The mean nearest-neighbour distance of crystals of space group P3m1 and the selection of a candidate

The question here is which of 12 crystals of space group P3m1 has a mean nearest-neighbour distance of 2.58 Å, within 0.04 Å. The mean nearest-neighbour distance is calculated for one candidate at a time with PET-OMAD-S in UPET 0.3.1. For all candidates, the known mean atomic mass is given in the following table.

```
candidate    mean atomic mass (u)
In2Cu2Au                   110.74
NaSbTe2                     99.99
ZnSiN2                      30.37
Ta2Nb3MoC6                  67.39
Ta2NbSi3C6                  50.93
In3AsN2                     74.57
ZnCd5SeS5                   72.23
InB2N3                      29.74
Hf2Si4Ge3C3                 60.27
Ga2PN                       46.11
IrRu3                      123.86
Si3Sn2Pb3                  117.91
```

Within crystals of space group P3m1, earlier results show that the mean nearest-neighbour distance is mostly larger where the mean atomic mass is higher. This tendency guides the selection.

First, IrRu3 is calculated, giving a mean nearest-neighbour distance of 2.63 Å.

Too high a result points to a lower mean atomic mass, and Si3Sn2Pb3, at 117.91 u, is calculated next, yielding 2.70 Å.

The result for Si3Sn2Pb3 moved away from the target, against the rule of thumb, so mean atomic mass is not all that counts. The search continues. Next comes In2Cu2Au, chosen for its lower mean atomic mass of 110.74 u because the last result was too high, and it yields 2.59 Å.

With this result inside the tolerance, the search among crystals ends after three runs.